For FeSi2 (P4/mmm), the volume per atom should reach 12.471 Å³, within 0.100 Å³. The task is to find the share of Si replaced by Ge at which this happens. Each run is a SevenNet-l3i5 calculation in SevenNet 0.13.0. Runs are possible only at the following settings: 0, 25, 50, 75 and 100 %.

The first run, at 100 %, gives 14.647 Å³. A value above the target at the end of the range leaves only one direction open. The run with 50 % comes next and gives 13.340 Å³. Following a straight line through the last two points, the target lies near 17 %. The next run is therefore at 25 %. It gives 12.991 Å³. The last change helped, but the target is still not met. The next setting, 0 %, goes further in the same direction. It gives 12.540 Å³. The result matches 12.471 Å³ within the tolerance. So the search stops after four runs.